Target: a surface energy of 0.950 J/m² for CdCu2 (I4/mmm), within 0.004 J/m². Setting: thickness of a film with (110) faces. Method: PBE in Quantum ESPRESSO 7.5. Calculations are available only at 4.4, 6.5, 8.7 and 10.9 Å.

The first run, at 10.9 Å, gives 0.972 J/m².

The search began at an end of the available settings. That result exceeds the target. The next candidate is 6.5 Å, on the only side left. It yields 0.950 J/m². The target is reached within the tolerance. In total, two runs were made.